### Young's modulus of InAs (zinc blende) as a function of share of In replaced by Ga

We look for the share of In replaced by Ga at which InAs (zinc blende) has a Young's modulus of 60.3 GPa. A deviation of up to 2.0 GPa is accepted. Each run is a PET-MAD-S 1.6 calculation with UPET. Runs are only possible at 0, 25, 50, 75 and 100 %.

The first run, at 100 %, gives 100.5 GPa. Run one sat at the edge of the available settings. The value it gave was too high. So the search can only move one way from here. Next up is 50 %, which gives 80.7 GPa. We moved in the right direction but fell short. So we go on to 25 %. The result is 73.5 GPa. The last step went the right way but not far enough. The next run is further on, at 0 %. It gives 61.6 GPa. This matches 60.3 GPa within the tolerance. No further runs are needed.